For Na2LiCuSe2 (P-6m2) I wanted the biaxial strain in the (0001) plane at which the volume per atom reaches 19.694 Å³, within 0.020 Å³. I searched for it with r2SCAN calculations in the unnamed code. The available settings are -1, -0.5, 0, +0.5 and +1 %. No runs are possible between or beyond these values.

I began with a run at 0 % and got 19.903 Å³.

At this point the result was too high. It is known that stretching a crystal usually gives it more volume, and that told me which side to search on. The next setting was −1 %, with a result of 19.684 Å³. Since this lies within the tolerance, no further runs were needed. The search took two runs in total.